For Ag2Au (C2/c), the share of Ag replaced by Pt is sought at which the lattice parameter a equals 4.9764 Å, within 0.0050 Å. Calculations with PBEsol, carried out in CP2K, provide the answer. The available settings are restricted to 0, 25, 50, 75 and 100 %, and no intermediate values can be computed.

Starting at 50 %, one obtains 4.9445 Å.

Being too low, this value calls for a second run, since the direction of change cannot be inferred from one result. At 75 % the value is 4.8895 Å.

A straight line through the last two runs reaches the target at about 35 %. The nearest available setting is 25 %, which gives 4.9477 Å.

According to a straight line through the last two points, the target lies at about 0 %. Of the available settings, 0 % is nearest. It yields 4.9777 Å.

The deviation from the target is within the tolerance, and the search ends here.